The question addressed was which of 11 crystals that contain chlorine attains a transverse speed of sound of 1.2 km/s, within 0.1 km/s. The transverse speed of sound was calculated successively for single candidates, using SevenNet-0 with SevenNet 0.13.0.

Values of volume per atom from earlier calculations are collected below for all candidates.

| candidate | structure | volume per atom (Å³) |
|---|---|---|
| CsCdCl3 | cubic perovskite | 30.478 |
| NaLiH4Cl2O2 | Cmcm | 13.054 |
| Na3I2Cl | C2/c | 30.762 |
| LiCl | rock salt | 16.944 |
| LuScPCl | R3m | 19.766 |
| CsRbCl2O6 | R3m | 20.518 |
| Sr2SiN2Cl2 | C2/m | 23.058 |
| Na6I5Cl | C2/m | 32.496 |
| Cs2CdPbBrCl5 | Pmmm | 34.940 |
| CsGaCl3 | Fm-3m | 29.785 |
| Cs3RbLi2In2Cl12 | R3m | 29.320 |

Earlier results for crystals that contain chlorine show that those with a larger volume per atom mostly have a lower transverse speed of sound. This is used to guide the choice of candidates. The calculations began with NaLiH4Cl2O2, whose transverse speed of sound came out as 2.4 km/s. Since the last result was too high, a candidate with a larger volume per atom was taken. For Cs3RbLi2In2Cl12 (29.320 Å³), 1.3 km/s was obtained. This crystal is therefore the one that was sought, and the search is ended.